### A search among point defects in crystals that contain nitrogen for a given substitution energy

Using PBEsol in Quantum ESPRESSO, we calculate the substitution energy of 13 point defects in crystals that contain nitrogen one by one until one reaches -1.62 eV within 0.30 eV.

From earlier calculations, the change in volume per atom of each candidate is known:

| candidate | crystal structure | defect | change in volume (%) |
|---|---|---|---|
| ZrN | NiAs type | O-doped, cell of 36 atoms | -0.1 |
| Ga3AlN4 | P3m1 | Mg-doped, cell of 32 atoms | 1.3 |
| Sr2NCl | R-3m | C-doped, +1% biaxial strain in the (0001) plane, cell of 28 atoms | 0.3 |
| Zr3CN2 | P-3m1 | Pb-doped, cell of 24 atoms | 3.4 |
| Sc2AlInN4 | I4/mmm | Si-doped, cell of 32 atoms | 5.2 |
| Ga2InN3 | Cmc2_1 | Mg-doped, cell of 24 atoms | -1.4 |
| Ti2VN3 | I4/mmm | Fe-doped, cell of 30 atoms | 0.4 |
| Ba3NaN | P6_3/mmc | O-doped, cell of 30 atoms | -0.5 |
| TaNbN2 | Pmm2 | Se-doped, cell of 24 atoms | 5.2 |
| TiMoN2 | P6_3/mmc | Nb-doped, cell of 32 atoms | 0.7 |
| InAlN2 | P3m1 | Pb-doped, cell of 36 atoms | 1.3 |
| MoN | P6_3/mmc | Ag-doped, cell of 32 atoms | 1.4 |
| VMo3N4 | P-3m1 | Ti-doped, cell of 32 atoms | 0.6 |

Earlier results for point defects in crystals that contain nitrogen show that those with a larger change in volume per atom mostly have a higher substitution energy. This guides the choice of candidates.

The first candidate is Mg-doped Ga3AlN4, and its substitution energy comes out as 3.07 eV. Since the value lies above the target, we choose a smaller change in volume per atom and calculate O-doped Ba3NaN (-0.5 %), which gives -3.18 eV. A linear estimate from the last two results suggests a change in volume per atom of about -0.1 %. Among those left, O-doped ZrN is nearest, at -0.1 %. Its result is -1.61 eV. It is the crystal the search is after, so no further candidate is checked.